Among 13 crystals that contain titanium, one is sought whose formation energy equals −0.41 eV/atom, to within 0.05 eV/atom. Candidates are calculated one after another with LDA, using SIESTA.

The table below lists the mean nearest-neighbour distance of every candidate, taken from earlier calculations.

| candidate | structure | mean nearest-neighbour distance (Å) |
|---|---|---|
| Hf2TiSi6 | C222 | 2.591 |
| TiAlRu2 | Heusler | 2.593 |
| TiSnSe4 | P3m1 | 2.630 |
| Ti3VSi4 | Pmmm | 2.542 |
| Ti2PdPtSiGe | P-4m2 | 2.514 |
| TiTaAlC | P6_3mc | 2.285 |
| ZrTi2N3 | C2/c | 2.111 |
| Ti2Sn | P6_3/mmc | 2.716 |
| TiMo3S8 | Imm2 | 2.385 |
| TiAl3 | I4/mmm | 2.673 |
| Ti7NbC4 | R3m | 2.081 |
| Ti3Al2W3C4 | P3m1 | 2.205 |
| Ti2Ta2CN3 | Cm | 2.036 |

Prior results for crystals that contain titanium suggest that the formation energy is mostly higher where the mean nearest-neighbour distance is larger, and the search makes use of this relation.

The search begins with Ti3Al2W3C4, for which the calculation gives −0.60 eV/atom. Because this value is below the target, the next calculation concerns TiMo3S8, whose mean nearest-neighbour distance is larger, at 2.385 Å. It returns −1.30 eV/atom. Against the expectation from the rule of thumb, TiMo3S8 gives a value further from the target. The mean nearest-neighbour distance is therefore not the sole factor, and the search proceeds. As the result is too low, TiAl3 is chosen next, its mean nearest-neighbour distance of 2.673 Å being larger. It produces −0.43 eV/atom. This crystal is therefore the one sought, and the search concludes.